Which of 10 crystals that contain antimony has a minimum direct gap of 0.9 eV, within 0.1 eV, was determined by calculating the minimum direct gap of the candidates one by one with r2SCAN in the unnamed code. The following table lists the candidates together with their volume per atom, taken from earlier calculations.

| candidate | volume per atom (Å³) |
|---|---|
| ZrTiCo2Sb2 (P-4m2) | 17.70 |
| Al2GaIn2Sb5 (R3m) | 31.57 |
| Li3SbO4 (I4/mmm) | 9.11 |
| Al2GaBiSb4 (P-4m2) | 32.49 |
| Ba2SbPO6 (Fm-3m) | 13.19 |
| Al2SbP (R3m) | 24.76 |
| K2TaSbO6 (Fm-3m) | 12.55 |
| Ba8Sb4H2O (I4/mmm) | 34.42 |
| MgSb2O6 (C2/m) | 12.33 |
| B7Sb2As2P3 (R3m) | 14.04 |

Candidates were selected with the help of earlier results for crystals that contain antimony, which show that a larger volume per atom mostly coincides with a smaller minimum direct gap. The first candidate was Al2GaIn2Sb5, for which a minimum direct gap of 0.2 eV was obtained. This result is too low, so a crystal with a smaller volume per atom was chosen next: Al2SbP, whose volume per atom is 24.76 Å³. It gave 0.9 eV. With this value, the crystal sought was found, and no further candidates were examined.